## Finding the pressure that gives YGa5Co (P4/mmm) a chosen mean nearest-neighbour distance

The goal is to find the pressure that gives YGa5Co (P4/mmm) a mean nearest-neighbour distance of 2.602 Å, within 0.003 Å. Calculations with PBE in the unnamed code are used for this. Results can be computed for 0, 1.5, 3 and 6 GPa, but not for any other setting.

A first run is made at 0 GPa. It gives 2.623 Å. So far the result is too high. Since pressure usually brings the atoms closer together, the next setting should be 1.5 GPa. The run with 1.5 GPa gives 2.609 Å. The result is closer to the target, but not close enough. I continued in the same direction to 3 GPa. There the result is 2.596 Å. The settings 1.5 GPa and 3 GPa are neighbours. The target of 2.602 Å lies between their results. Neither result is within the tolerance. The closest one is 3 GPa, with 2.596 Å. A straight line between the two results reaches the target at about 2.3 GPa.